Which of 11 crystals that contain yttrium has a maximum zone-centre phonon frequency without LO shift of 228 cm⁻¹, within 20 cm⁻¹? The maximum zone-centre phonon frequency without LO shift is calculated with MACE-MPA-0 in MACE for one candidate at a time.

Earlier calculations give the following values of mean nearest-neighbour distance for the candidates.

```
candidate,mean nearest-neighbour distance (Å)
YTiO3 (R-3c),2.069
YSc2Ga3N6 (Cm),2.046
YAlP2 (P3m1),2.463
Y3Zn2Au (P4/mmm),3.098
YSc2AlO6 (P-6m2),2.034
Y2ScGaO6 (R3),2.105
Y3AlSi6N8O6 (Cm),1.771
YGaIn2As4 (Pmm2),2.786
KYTaAlO6 (P4mm),2.071
BaY2FeO6 (R-3),2.133
Y2TiAlO6 (P4/mmm),2.030
```

The choice relies on earlier results for crystals that contain yttrium: where the mean nearest-neighbour distance is larger, the maximum zone-centre phonon frequency without LO shift is mostly lower.

1. The search begins with YTiO3, which gives 549 cm⁻¹.
2. A candidate with a larger mean nearest-neighbour distance should bring the value down. The next one is YAlP2, whose mean nearest-neighbour distance is 2.463 Å, and it gives 365 cm⁻¹.
3. A straight line through the last two results puts the target at a mean nearest-neighbour distance of about 2.756 Å. Nearest among those left: YGaIn2As4 (2.786 Å), giving 179 cm⁻¹.

No remaining candidate has a mean nearest-neighbour distance between 2.463 Å and 2.786 Å, the range implied by the results so far and by the search rule. The search therefore ends without a match. Closest value: 179 cm⁻¹, for YGaIn2As4.